Goal: a volume per atom of 12.466 Å³ (within 0.040 Å³) for Na6BiSbO8 (P2), reached by changing the biaxial strain in the (100) plane. Calculations were done with PBEsol in VASP. The possible settings were -4.5, -3, -1.5 and 0 %, and runs were restricted to these.

A first run was made at −3 % and gave 12.165 Å³. Because stretching a crystal usually gives it more volume and the last result was too low, the next setting followed directly: 0 %. Its run gave 12.733 Å³.

From a linear estimate through the last two runs, the target lay at about −1.4 %. We ran the nearest available setting, −1.5 %, and got 12.448 Å³. The value was within the tolerance, so we stopped after three runs.